The hunt for a set band gap among crystals of space group C2/m

Among 10 crystals of space group C2/m, the aim is one with a band gap of 1.71 eV, give or take 0.20 eV. The band gap is calculated with mBJ in VASP for one candidate after another. Structural relaxation was done beforehand, with PBEsol. Already on hand for all candidates is the mean atomic mass, given below.

| candidate | mean atomic mass (u) |
|---|---|
| ScInCu2O4 | 43.9 |
| Sc4InN5 | 36.5 |
| TiGe3O8 | 32.8 |
| AlGaO3 | 28.9 |
| ScAlInN3 | 38.1 |
| AlIn4N5 | 55.6 |
| Y2SiGeO7 | 35.5 |
| Ti3SiO8 | 25.0 |
| MgGeO3 | 29.0 |
| Mn2SeS | 55.2 |

For crystals of space group C2/m, earlier calculations suggest that the band gap is mostly smaller when the mean atomic mass is higher. The choice of candidates follows that trend.

First up is ScInCu2O4, with a result of 1.48 eV. Below the target, then. Next in line is Sc4InN5, chosen for its lower mean atomic mass of 36.5 u, and it gives 1.67 eV. That matches the target of 1.71 eV, so this crystal is the one sought.